Search for the pressure that gives YTaO4 (P-4m2) a target lattice parameter a

The question is at which pressure the lattice parameter a of YTaO4 (P-4m2) reaches 3.5414 Å, within 0.0010 Å. Calculations with PBEsol in GPAW 26.7.0 answer it. Runs are possible only at the following settings: 0, 1.5, 3, 4.5 and 6 GPa.

The search starts at 0 GPa. The result is 3.5545 Å.

Status: the value is too high. Known relation: pressure usually shortens the lattice parameters. Next setting: 1.5 GPa. Result: 3.5476 Å.

The last two results define a straight line. It meets the target near 2.8 GPa. The next run is at 3 GPa, the nearest available setting, and gives 3.5408 Å.

The target of 3.5414 Å is met within the tolerance. The search stops here.